GaInAsP (P3m1): band gap against biaxial strain in the (11-20) plane

We search for the biaxial strain in the (11-20) plane that brings the band gap of GaInAsP (P3m1) to 0.174 eV. The tolerance is 0.008 eV. All runs use WC in SIESTA 5.4.2. All structures come from an earlier relaxation with PBEsol. We can run at -0.5, 0, +0.5 and +1 %. No other settings are possible.

We start at 0 %. The result is 0.317 eV. This is too high. One run does not show which way to go. A second run at +0.5 % gives 0.248 eV. A linear estimate from the last two runs points to about +1.04 %. We run at +1 %, the closest setting available. The result is 0.177 eV. This falls within the tolerance of the target value, 0.174 eV. The search ends after three runs.